Search over pressure for a wanted density of SrIrPb2O6 (Fm-3m)

The question was which pressure gave SrIrPb2O6 (Fm-3m) a density of 9.17 g/cm³, within 0.04 g/cm³. It was answered with calculations using PBEsol in VASP. The workflow allowed runs at 0, 3, 6, 9 and 12 GPa and at no other settings.

The search began at 0 GPa, which gave 8.76 g/cm³.

At this point the result was too low. It is known that pressure raises the density. The search therefore moved to 6 GPa, which gave 9.17 g/cm³. This met the tolerance, and no further runs were needed. In total, two runs were made.